We search 17 films with (11-20) faces that contain oxygen for a work function of 2.446 eV, within 0.100 eV, using PBEsol calculations in the unnamed plane-wave code, one candidate after another. Known from earlier calculations, the mean nearest-neighbour distance of each candidate is given in the following table.

```
candidate         crystal structure    film  mean nearest-neighbour distance (Å)
TiAlBi2O6(11-20)                R-3   8.3 Å                                1.949
LaCoO3(11-20)                  R-3c  10.8 Å                                1.973
LiFeO2(11-20)                  R-3m   5.6 Å                                1.901
W2CO(11-20)                    P3m1   8.8 Å                                2.006
SrZrO2(11-20)                   R3m   3.6 Å                                2.137
ZrHfCO(11-20)                   R3m   9.7 Å                                2.196
Ag6TeO6(11-20)                  R-3   5.1 Å                                2.044
MgZnCuO3(11-20)                P3m1   9.6 Å                                1.898
CoAgO2(11-20)              P6_3/mmc   4.3 Å                                1.880
La2CoCuO6(11-20)                R-3   8.2 Å                                1.959
MoGeO2(11-20)                  R-3m   5.6 Å                                2.026
In2AgAuO4(11-20)              P-6m2   6.6 Å                                2.050
TiAlO3(11-20)                   R3c   7.4 Å                                1.859
NaMoO2(11-20)                  R-3m   7.1 Å                                2.102
RuO3(11-20)                  P6_322   7.1 Å                                1.790
Ti6NO2(11-20)                 P-31m   7.7 Å                                2.020
NaCoO2(11-20)                  R-3m   8.7 Å                                1.974
```

In earlier results for films with (11-20) faces that contain oxygen, crystals with a larger mean nearest-neighbour distance mostly show a smaller work function. That is the rule used here to select candidates. As a first candidate, TiAlO3(11-20) gives 3.837 eV. Too high. A larger mean nearest-neighbour distance is needed, so NaCoO2(11-20) (1.974 Å) is next, giving 3.274 eV. From a linear estimate based on the last two results, the target lies near a mean nearest-neighbour distance of 2.143 Å. We take SrZrO2(11-20) (2.137 Å) and get 2.458 eV. Since the result lies within the tolerance, the search is over and this crystal is the one sought.